For CaF2 (fluorite), the biaxial strain in the (111) plane giving a minimum direct gap of 7.33 eV within 0.01 eV is located with PBEsol calculations in VASP. Computations were restricted to -1, 0, +1 and +2 %.

A first run at 0 % gives 7.47 eV.

This exceeds the target, and a single point does not show which way to move. A run at -1 % gives 7.51 eV.

Wrong direction, so we turn to +1 %, on the other side, which gives 7.40 eV.

A straight line through the last two runs reaches the target at about +2.3 %. The nearest available setting, +2 %, gives 7.33 eV.

This meets the target within tolerance, which ends the search.